We seek, among 8 crystals that contain chlorine, one whose maximum zone-centre phonon frequency without LO shift is 453.23 cm⁻¹ within 6.00 cm⁻¹, calculating the maximum zone-centre phonon frequency without LO shift of one candidate at a time with PBE+D3(BJ) in the unnamed plane-wave code. Values of mean nearest-neighbour distance from earlier calculations are as follows.

```
candidate  structure  mean nearest-neighbour distance (Å)
MgCl2           R-3m                               2.5043
Cu2WP2Cl2       Fmm2                               2.2730
AuBiCl4         Cmmm                               2.6796
GaCuCl4         P2/m                               2.3963
ScNbCl8           P2                               2.3457
CdHgCl4         C2/m                               2.6625
Mg2BrCl3        P3m1                               2.5381
ZrCl4           C2/c                               2.3973
```

Among crystals that contain chlorine, a larger mean nearest-neighbour distance has mostly gone with a lower maximum zone-centre phonon frequency without LO shift in earlier results. The choice of candidate follows this trend.

1. Starting with ScNbCl8, the maximum zone-centre phonon frequency without LO shift comes out as 411.17 cm⁻¹.
2. Too low. Next candidate, smaller in mean nearest-neighbour distance: Cu2WP2Cl2 (2.2730 Å), with 449.92 cm⁻¹.

The target is 453.23 cm⁻¹, and this crystal meets it. Total: two runs.